Which of 8 crystals of three elements has a formation energy of −0.798 eV/atom, within 0.080 eV/atom? The formation energy is calculated for one candidate at a time with LDA in VASP. For each candidate, the mean nearest-neighbour distance is already known from previous calculations:

```
candidate         mean nearest-neighbour distance (Å)
Li3OF (Pm-3m)                                  1.9471
Si3Sn2Pb3 (P3m1)                               2.6294
TiNiGe (Pnma)                                  2.4028
Hg7Te5Se2 (Cm)                                 2.7145
ScAgO2 (P3m1)                                  1.9876
Zn3SeS2 (Imm2)                                 2.3144
AlGa2N3 (P3m1)                                 1.9067
K2PtSe2 (Immm)                                 2.7850
```

Earlier results for crystals of three elements show that those with a larger mean nearest-neighbour distance mostly have a higher formation energy. This guides the choice among the candidates. Starting with AlGa2N3, we obtain a formation energy of −1.118 eV/atom. Too low. The next candidate should have a larger mean nearest-neighbour distance, so we take Li3OF (1.9471 Å). Its result is −2.330 eV/atom. The calculation for Li3OF moved away from the target. The mean nearest-neighbour distance is therefore not the only guide, but the search goes on. Since the value falls short of the target, Si3Sn2Pb3 follows, with a larger mean nearest-neighbour distance of 2.6294 Å. It yields 0.334 eV/atom. Based on a straight line through the last two values, the target lies at a mean nearest-neighbour distance of approximately 2.3395 Å. The closest candidate not yet calculated is Zn3SeS2, at 2.3144 Å, and its result is −0.811 eV/atom. This crystal is therefore the one sought, and the search ends after four runs.